## Adjustment of the biaxial strain in the (110) plane for a chosen volume per atom of AlP (zinc blende)

To find the biaxial strain in the (110) plane that gives AlP (zinc blende) a volume per atom of 20.613 Å³ within 0.040 Å³, I ran a series of PET-OMat-S calculations with UPET 0.3.1. I could run the calculations only at the following settings: -3, -2, -1 and 0 %.

My first calculation was made at 0 % and gave 20.888 Å³. It is known that stretching a crystal usually gives it more volume. Because the current value was too high, this pointed to −2 % as the next setting, and the run there gave 20.332 Å³. A linear estimate from the last two results puts the target near −1.0 %. I used the closest available setting, −1 %, which gave 20.606 Å³. This is within the tolerance, so the search ended there after three runs.